**Finding the biaxial strain in the (0001) plane that gives Ge3Bi2O9 (P6_3/m) a chosen density**

We want the biaxial strain in the (0001) plane at which Ge3Bi2O9 (P6_3/m) has a density of 6.028 g/cm³, give or take 0.005 g/cm³, and find it with PET-OMat-S+D3(BJ) in UPET. Any answer must be taken from the settings that can actually be run, which are 0, +0.5, +1 and +1.5 %.

At +0.5 %, the first value obtained is 6.099 g/cm³. The value so far is too high. Since stretching a crystal usually lowers its density, the next run moves to +1.5 %, which gives 6.029 g/cm³. That is within the tolerance, and the search is complete.